Which biaxial strain in the (0001) plane brings the band gap of GaIn2N3 (P-3m1) to 0.46 eV, within 0.02 eV? Calculations with PBEsol in Quantum ESPRESSO can answer this. Please keep in mind that only -2, -1, 0, +1 and +2 % can be computed. Intermediate settings are not accessible.

At +1 %, the calculation gives 0.34 eV.

Too low, but with only one run the direction is unknown. A run at -1 % gave 0.54 eV.

Linearly, the target would be reached at about -0.2 %. The nearest setting available is 0 %, and it yields 0.45 eV.

This meets the target within the tolerance. The search is complete after three runs.